# Selecting from crystals of space group Cm that contain germanium by mean nearest-neighbour distance

Here the search runs over 9 crystals of space group Cm that contain germanium, seeking a mean nearest-neighbour distance of 2.610 Å within 0.030 Å. We compute one candidate at a time, with PBE in VASP. The mean atomic mass is already known for every candidate and is listed below.

```json
[
  {"candidate": "Ge2Sb2Se2S3", "mean atomic mass (u)": 71.43},
  {"candidate": "SiGe2Sn3C6", "mean atomic mass (u)": 50.13},
  {"candidate": "Zn2Ga2CdGeO8", "mean atomic mass (u)": 41.66},
  {"candidate": "Si4GeC5", "mean atomic mass (u)": 24.50},
  {"candidate": "W4Si5Ge3", "mean atomic mass (u)": 91.14},
  {"candidate": "W2MoSi4Ge2", "mean atomic mass (u)": 80.14},
  {"candidate": "SiGe3Sn2", "mean atomic mass (u)": 80.57},
  {"candidate": "Si5Ge3", "mean atomic mass (u)": 44.79},
  {"candidate": "Ti8Si5Ge3", "mean atomic mass (u)": 46.33}
]
```

Among crystals of space group Cm that contain germanium, a higher mean atomic mass has mostly gone together with a larger mean nearest-neighbour distance in earlier results, and we use this to choose. We start with Ti8Si5Ge3, whose mean nearest-neighbour distance comes out as 2.536 Å. Since this falls short, we choose a candidate with a higher mean atomic mass, namely SiGe2Sn3C6 (50.13 u). Its result is 1.993 Å. This is a step in the wrong direction: SiGe2Sn3C6 departs from the target despite the rule of thumb. So the mean atomic mass does not decide everything, and we carry on. To bring the value up, we pick W4Si5Ge3, whose mean atomic mass of 91.14 u is higher. This yields 2.624 Å. That matches 2.610 Å within the tolerance, so this crystal is the one sought, found after three runs.